At which biaxial strain in its plane does Nb2CO2 (single layer) have a film height of 4.66 Å, to within 0.01 Å? Calculations with PBEsol in GPAW are used to answer this. The available settings are -2, -1, 0, +1 and +2 %, and runs at settings in between are not possible.

The first run, at +2 %, gives 4.53 Å.

Too low at the extreme setting means the remaining settings are all on one side. The next run uses 0 % and returns 4.61 Å.

The linear estimate through the last two points is about -1.2 %. At -1 %, the nearest setting available, the result is 4.66 Å.

Being within the tolerance, this result concludes the search.